Screening crystals of two elements for a target bulk modulus

The task is to find which of 11 crystals of two elements has a bulk modulus of 172.94 GPa, within 5.00 GPa. The bulk modulus is calculated for one candidate at a time with WC in GPAW 26.7.0. The table below lists the volume per atom of each candidate, taken from earlier calculations.

```
candidate    structure  volume per atom (Å³)
RuAs2             Pnnm                  16.7
BP         zinc blende                  11.6
NbAs            I4_1md                  17.2
WSe3         ReO3 type                  29.4
CdSe       zinc blende                  28.0
TaC        zinc blende                  13.8
BeTe          wurtzite                  22.1
ScN        zinc blende                  14.2
OsAs2             Pnnm                  16.9
ZnAu         CsCl type                  15.5
ZnTe       zinc blende                  27.8
```

Earlier results show that for crystals of two elements the bulk modulus is mostly lower when the volume per atom is larger. The choice of candidates follows this trend.

The search begins with OsAs2, which gives 182.69 GPa.

Since the value exceeds the target, the search moves to a larger volume per atom and takes NbAs (17.2 Å³). Its result is 176.33 GPa.

The value is within the tolerance of the target, so this is the crystal that was looked for, and two runs were needed.